## Searching crystals that contain potassium for a given formation energy

Problem: from 11 crystals that contain potassium, find a crystal with a formation energy of -1.0975 eV/atom (tolerance 0.0800 eV/atom). The formation energy is computed with TPSS in VASP 6.6.1 for one candidate at a time.

Values of mean nearest-neighbour distance, known from earlier calculations, are as follows for each candidate.

```json
[
  {"candidate": "K2Mg2SbP (P4mm)", "mean nearest-neighbour distance (Å)": 3.011},
  {"candidate": "KZn2 (cubic Laves)", "mean nearest-neighbour distance (Å)": 3.074},
  {"candidate": "K2GeSnSb2 (P3m1)", "mean nearest-neighbour distance (Å)": 3.068},
  {"candidate": "KGaIn2 (F-43m)", "mean nearest-neighbour distance (Å)": 3.258},
  {"candidate": "KGeI3 (cubic perovskite)", "mean nearest-neighbour distance (Å)": 3.189},
  {"candidate": "KYS2 (R-3m)", "mean nearest-neighbour distance (Å)": 2.880},
  {"candidate": "K2PtCl6 (Fm-3m)", "mean nearest-neighbour distance (Å)": 2.616},
  {"candidate": "KMgF3 (cubic perovskite)", "mean nearest-neighbour distance (Å)": 2.177},
  {"candidate": "KGeSb (P6_3mc)", "mean nearest-neighbour distance (Å)": 2.965},
  {"candidate": "K2PtH6 (Fm-3m)", "mean nearest-neighbour distance (Å)": 1.939},
  {"candidate": "K2PtBr6 (Fm-3m)", "mean nearest-neighbour distance (Å)": 2.777}
]
```

Among crystals that contain potassium, earlier results show a common trend: the larger the mean nearest-neighbour distance, the higher the formation energy, in most cases. This trend directs the search.

We start with K2Mg2SbP, which gives -0.6440 eV/atom.

The value is too high. Moving to a smaller mean nearest-neighbour distance, we calculate K2PtBr6, whose mean nearest-neighbour distance is 2.777 Å, and obtain -1.0645 eV/atom.

Since this value is within the tolerance of the target, the crystal is the one sought, found after two runs.